### Using pressure to adjust the change in volume per atom of Cu5W (P6_322)

Calculations with WC in GPAW 26.7.0 are used to answer one question: at which pressure does Cu5W (P6_322) reach a change in volume per atom of -2.377 %, within 0.300 %? Not every setting can be computed. The runs are limited to 3, 6, 9 and 12 GPa.

We start at 12 GPa. The result is -5.367 %.

The opening run, at one extreme of the settings, fell short of the target. Because of this, only settings on one side are left. We try 9 GPa next and obtain -4.176 %.

We moved in the right direction, but not far enough. So we continue to 6 GPa, which gives -2.895 %.

The direction was right and the step too short. A run further on, at 3 GPa, gives -1.509 %.

We have now tried 3 GPa and 6 GPa, which sit next to each other among the settings. Their results lie on either side of -2.377 %, but neither is close enough. The best we can report is 6 GPa, with -2.895 %. A straight line between the two points meets the target at roughly 4.9 GPa.